# Finding the pressure at which AuBiH4 (Cmmm) reaches a target lattice parameter a

The question here is at which pressure the lattice parameter a of AuBiH4 (Cmmm) reaches 6.256 Å, within 0.020 Å. Calculations with PBE+D3(BJ) in GPAW 26.7.0 are used to answer it. Only the settings 0, 3, 4.5 and 6 GPa were available for the runs.

First, 0 GPa is tried, giving 6.550 Å.

It is known that pressure usually shortens the lattice parameters. With the present value too high, the next run therefore uses 4.5 GPa, which yields 6.262 Å. Since this result is close enough to the target of 6.256 Å, the search ends.